Adjustment of the shear strain between [100] and [001] for a chosen mean nearest-neighbour distance of Al4SeC2S (I-4)

The question here is at which shear strain between [100] and [001] the mean nearest-neighbour distance of Al4SeC2S (I-4) reaches 2.084 Å, within 0.001 Å. I answered it with PET-OMat-S calculations in UPET 0.3.1. I could run the calculations only at the following settings: 0, +1.8, +3.6 and +5.4 %.

I began at +1.8 %, which gave 2.088 Å. The result lay above the target, and with only one run the direction was unclear. A run at +5.4 % gave 2.079 Å.

From a straight line through the previous two runs, I estimated about +3.4 %. The nearest setting available was +3.6 %, where the value came out as 2.083 Å. This falls within the tolerance, and the search was complete.